In this example, the question is at which pressure the density of HfTiN2 (P4/mmm) reaches 10.130 g/cm³, within 0.010 g/cm³. To answer it, we run calculations with PBEsol in SIESTA. Keep in mind that runs can only be done at the following settings: 0, 2, 4 and 6 GPa.

As a first run, we take 6 GPa. This gives 10.226 g/cm³. So far the value is too high. Since pressure raises the density, the next setting should lie on the side this points to, so we try 4 GPa. It gives 10.161 g/cm³. We are moving the right way but have not arrived. A run further on, at 2 GPa, gives 10.095 g/cm³. Neighbouring settings 2 GPa and 4 GPa bracket the target of 10.130 g/cm³, yet neither comes within the tolerance, so no setting works here. Of the two, 4 GPa comes closest, giving 10.161 g/cm³. Drawing a straight line between the two results, we would reach the target at about 3.1 GPa.